**Locating a crystal with a specified change in volume per atom among strontium-doped crystals**

Which of the 13 strontium-doped crystals has a change in volume per atom of 2.4 %, to within 0.1 %? The change in volume per atom is calculated for one candidate at a time with PET-OMAD-S in UPET 0.3.1.

Values of distance to the site's neighbours from earlier calculations are available for all candidates:

\begin{tabular}{lrrr}
\hline
candidate & crystal structure & defect & mean distance to neighbours (Å) \\
\hline
CaPd5 & P6/mmm & Sr-doped, cell of 36 atoms & 3.32 \\
LaAlO3 & R-3c & Sr-doped, cell of 40 atoms & 2.70 \\
Y4As2S3 & P-6m2 & Sr-doped, cell of 27 atoms & 2.80 \\
BaPtSi3 & I4mm & Sr-doped, cell of 25 atoms & 3.32 \\
NaGe3P3 & Pmc2\_1 & Sr-doped, cell of 28 atoms & 3.09 \\
La3Si2 & P4/mbm & Sr-doped, cell of 30 atoms & 3.24 \\
BaB6 & Pm-3m & Sr-doped, cell of 56 atoms & 3.11 \\
YScInN3 & P3m1 & Sr-doped, cell of 24 atoms & 2.48 \\
BaTiO3 & R3m & Sr-doped, cell of 35 atoms & 2.79 \\
Ba5Ga5Sn & P-6m2 & Sr-doped, cell of 33 atoms & 3.50 \\
YB2C2 & P4/mbm & Sr-doped, cell of 40 atoms & 2.75 \\
KHg2 & Imma & Sr-doped, cell of 24 atoms & 3.73 \\
CaN2 & I4/mmm & Sr-doped, cell of 24 atoms & 2.62 \\
\hline
\end{tabular}

The choice of candidate is guided by earlier results for strontium-doped crystals: in these, the distance to the site's neighbours and change in volume per atom mostly move in opposite directions, so a larger distance to the site's neighbours points to a smaller change in volume per atom.

For the first candidate, Sr-doped Y4As2S3, the result is 1.6 %.

As the value falls short of the target, a crystal with a smaller distance to the site's neighbours is chosen next. This is Sr-doped CaN2, at 2.62 Å, and the result is 2.4 %.

The value is close enough to 2.4 %, so this is the crystal required.